This search runs through 11 crystals of space group I4_1md one by one. It stops at an effective hole mass of 1.638 mₑ, within 0.070 mₑ. All calculations use PBE in VASP 6.6.1. Earlier calculations give the band gap of each candidate:

| candidate | band gap (eV) |
|---|---|
| Bi2TeS2 | 1.38 |
| YTaO4 | 3.32 |
| Y2TeS2 | 1.86 |
| TaN | 0.57 |
| YNbO4 | 2.80 |
| NbNO | 1.14 |
| ScTaO4 | 3.17 |
| HfGeO4 | 1.78 |
| LuTaO4 | 3.37 |
| HfTiO4 | 2.33 |
| TaAlO4 | 2.62 |

Earlier results for crystals of space group I4_1md show a trend. Those with a larger band gap mostly have a larger effective hole mass. This guides the choice. NbNO is calculated first. It gives 0.500 mₑ. The value lies below the target. A candidate with a larger band gap is needed. HfTiO4, at 2.33 eV, gives 2.368 mₑ. The linear estimate calls for a band gap near 1.86 eV. The closest remaining candidate is Y2TeS2, with 1.86 eV. The result is 1.675 mₑ. This is the crystal that was looked for. The search took three runs.